Determination of the pressure that gives YS (rock salt) the required mean nearest-neighbour distance

The question addressed here is which pressure gives YS (rock salt) a mean nearest-neighbour distance of 2.718 Å, with a tolerance of 0.001 Å. The answer is obtained from PBEsol calculations in GPAW. Calculations are available only at the following settings: 0, 0.5, 1 and 2 GPa.

At 0.5 GPa, the starting point, the calculation returns 2.722 Å.

The present value is too high. As pressure usually brings the atoms closer together, the appropriate next setting is 1 GPa. The calculation at this setting gives 2.718 Å. The result matches the target within the tolerance, and the workflow stops after two runs.